The question here is at which strain along [110] under uniaxial stress the mean nearest-neighbour distance of LaAlO3 (cubic perovskite) reaches 2.0464 Å, within 0.0030 Å. Calculations with PBE+D3(BJ) in CP2K are used to answer it. Calculations are available only at the following settings: -3, -1.5, 0, +1.5 and +3 %.

Starting at −3 %, the result is 2.0250 Å.

The value so far is too low. Since stretching a crystal usually moves its atoms apart, the next setting to try is 0 %, which gives 2.0525 Å.

Since the results at −3 % and 0 % bracket the target, the next run is at −1.5 %, in between, and it yields 2.0386 Å.

The search ends without a match. The target of 2.0464 Å lies between the results for −1.5 % and 0 %, two neighbouring settings, yet neither is close enough. Of the two, 0 % comes nearest, with 2.0525 Å. Interpolating linearly between them places the target at roughly −0.7 %.